### Crystals of space group R3 that contain oxygen with a prescribed volume per atom

Which of 11 crystals of space group R3 that contain oxygen has a volume per atom of 12.41 Å³, within 0.09 Å³? Candidates are calculated one after another with SevenNet-0 in SevenNet 0.13.0.

Known values of mean atomic mass for all candidates are listed below.

```
candidate,mean atomic mass (u)
Na5Li3HfO6,27
La2TiBiO6,63
Li2TaPO6,32
ZrTiZn2O6,37
Ti2AlRuO6,32
Mg2HfSiO6,35
Ti2GaCuO6,32
TiAl2BiO6,41
LuAl2BiO6,53
MgZnGe2O6,33
Zn2SiSnO6,37
```

Within crystals of space group R3 that contain oxygen, earlier results link a higher mean atomic mass to a larger volume per atom in most cases, which guides the choice of candidates. For Li2TaPO6, the first candidate, the calculation gives 9.08 Å³. The value is below the target. A candidate with a higher mean atomic mass, LuAl2BiO6 at 53 u, gives 10.77 Å³. With the result too low, La2TiBiO6 is chosen for its higher mean atomic mass of 63 u. It returns 16.22 Å³. No match was found. Judging by the results gathered and the rule used to steer the search, the expected mean atomic mass lies between 53 u and 63 u, but none of the candidates not yet tried falls within it. Of the crystals computed, LuAl2BiO6 came closest, at 10.77 Å³.